### Tuning the band gap of HfAsI (P3m1) by biaxial strain in the (0001) plane

At which biaxial strain in the (0001) plane does the band gap of HfAsI (P3m1) come to 0.97 eV? The tolerance is 0.02 eV. Runs are done with PBE+D3(BJ) in VASP. The available settings are -2, -1, 0, +1 and +2 %. No others can be run.

At +2 %, the first calculation gives 1.26 eV. Run one was at an extreme setting. The value was above the target. Only one direction is left to search. 0 % was tried next. Result: 1.20 eV. The value moved toward the target but did not reach it. -1 %, further on, gives 1.08 eV. A straight line through the last two runs reaches the target at about -1.9 %. The nearest available setting is -2 %. It gives 0.96 eV. This is within the tolerance. The search ends here.